Using PBEsol in GPAW, I calculate the ionisation energy of 10 films that contain indium one by one until one comes to 5.47 eV, within 0.05 eV. I took crystal structures that had already been relaxed with LDA. Here is the band gap of each candidate, as known from previous calculations.

```
candidate       crystal structure                     film  band gap (eV)
GaInN2(11-20)                P3m1                    6.6 Å           0.99
InCuTe2(110)                I-42d                    4.3 Å           0.96
AlInS3(10-10)            P6_3/mmc                   13.5 Å           0.77
AlInSbP(11-20)                R3m                    4.2 Å           1.74
InCuPI(11-20)                 R3m                   18.6 Å           0.81
ScInCu2O4(010)               C2/m                    8.1 Å           0.83
InSb(110)                       –  11 Å, Sb at the surface           0.54
In5Bi2Sb3(110)                  –  11 Å, Bi at the surface           0.47
GaInSb2(100)               Pmn2_1                    8.8 Å           0.98
GaInAsN(11-20)                R3m                    7.1 Å           0.23
```

Earlier results for films that contain indium show that those with a larger band gap mostly have a higher ionisation energy. I use this to choose the next candidate.

My first calculation is for InSb(110), which gives 4.54 eV. This is too low, so I take a crystal with a larger band gap next: GaInN2(11-20), whose band gap is 0.99 eV. It gives 5.51 eV. It matches the target of 5.47 eV within the tolerance, so this is the crystal I was looking for.